### Which of the crystals that contain phosphorus has the desired density?

The task is to find, among 13 crystals that contain phosphorus, one whose density equals 2.8 g/cm³ to within 0.1 g/cm³. Candidates are calculated one after another with PBEsol, using VASP. For each candidate, the mean atomic mass is available in advance, as shown here.

<table>
<tr><th>candidate</th><th>structure</th><th>mean atomic mass (u)</th></tr>
<tr><td>Al4Sb3P</td><td>Amm2</td><td>63.0</td></tr>
<tr><td>AlGa2As2P</td><td>Pm</td><td>57.9</td></tr>
<tr><td>Cu4BiP3S4</td><td>Pm</td><td>57.0</td></tr>
<tr><td>Ca3AsPO8</td><td>R3m</td><td>27.2</td></tr>
<tr><td>In5As3P2</td><td>C2</td><td>86.1</td></tr>
<tr><td>Al6SbAs4P</td><td>C222</td><td>51.2</td></tr>
<tr><td>GaB3P4</td><td>P-43m</td><td>28.3</td></tr>
<tr><td>ZnHgPI</td><td>Pmm2</td><td>106.0</td></tr>
<tr><td>In8As5P3</td><td>P2</td><td>86.6</td></tr>
<tr><td>AlGa2InAsP3</td><td>Pm</td><td>56.1</td></tr>
<tr><td>Al2B2P3N</td><td>Fmm2</td><td>22.8</td></tr>
<tr><td>Rh2P</td><td>antifluorite</td><td>78.9</td></tr>
<tr><td>B4SbAsP2</td><td>Cm</td><td>37.7</td></tr>
</table>

For crystals that contain phosphorus, earlier work suggests a general tendency: where the mean atomic mass is higher, the density is mostly higher as well. The search makes use of this.

The search starts with Cu4BiP3S4, which gives 5.1 g/cm³.

The last result lies above the target, which points to a crystal with a lower mean atomic mass. Al2B2P3N, at 22.8 u, produces 2.8 g/cm³.

With this value close to 2.8 g/cm³, the search has found its crystal after two runs.